# Matching a wanted band gap within a set of crystals of space group Pm that contain selenium

The target is a band gap of 0.583 eV, within 0.040 eV. There are 9 crystals of space group Pm that contain selenium to choose from. Each is calculated in turn with PBEsol in Quantum ESPRESSO. Earlier calculations report the mean nearest-neighbour distance for all candidates. The values are collected in the following table.

| candidate | mean nearest-neighbour distance (Å) |
|---|---|
| CdHg3Te2Se2 | 2.6940 |
| ZnCd3Te2Se2 | 2.5907 |
| Mg2Zn2Te2SeS | 2.4884 |
| HgPb3Se4 | 2.8205 |
| La8Se3S3N4 | 2.5717 |
| In4TeSeS2 | 2.6031 |
| Zn3HgSe4 | 2.4608 |
| ZnCd3Se4 | 2.5391 |
| Cd2Hg2TeSe2S | 2.6178 |

For crystals of space group Pm that contain selenium, earlier results link the mean nearest-neighbour distance and the band gap. A larger mean nearest-neighbour distance mostly means a smaller band gap. The choice of candidates follows this rule.

1. First, ZnCd3Te2Se2 is calculated. The result is 0.322 eV.
2. Too low. A crystal with a smaller mean nearest-neighbour distance is next. ZnCd3Se4 has 2.5391 Å and gives 0.569 eV.

The result is close enough to the target of 0.583 eV. This crystal is the answer, found after two runs.